Here is how I searched 12 crystals of space group I-42m for a lattice parameter a of 6.1637 Å, to within 0.0500 Å. Each candidate was calculated separately with MS0 in VASP 6.6.1.

These are the candidates, each with its known mean atomic mass:

| candidate | mean atomic mass (u) |
|---|---|
| InCd2AuSe4 | 106.56 |
| LiInCd2Se4 | 82.81 |
| Ga4GeSb2Te | 90.33 |
| InAgHg2Te4 | 141.78 |
| InCd2CuSe4 | 89.88 |
| Zr3HfO8 | 48.35 |
| Al4GeSb2Te | 68.96 |
| InCd2AgSe4 | 95.42 |
| Au3PS4 | 93.77 |
| Cu3PS4 | 43.73 |
| Ag3PS4 | 60.35 |
| TlAgHg2Te4 | 152.98 |

For crystals of space group I-42m, previous results suggest that a higher mean atomic mass tends to mean a larger lattice parameter a, and I picked candidates accordingly.

The first crystal I calculated was Al4GeSb2Te, which gave 6.0965 Å. Too low. Next I took LiInCd2Se4, whose mean atomic mass is higher (82.81 u), and got 6.0684 Å. LiInCd2Se4 moved the result away from the target despite its mean atomic mass, which shows that mean atomic mass isn't the whole story. The search went on from there. As the last result was too low, the search moved to a higher mean atomic mass and took InCd2CuSe4 (89.88 u), giving 5.9548 Å. InCd2CuSe4 went the wrong way, contrary to what I expected from its mean atomic mass. So mean atomic mass is only part of the picture, and I continued. As the last result was too low, the search moved to a higher mean atomic mass and took InCd2AgSe4 (95.42 u), giving 6.1426 Å. So this is the crystal I was looking for, and I stopped after four runs.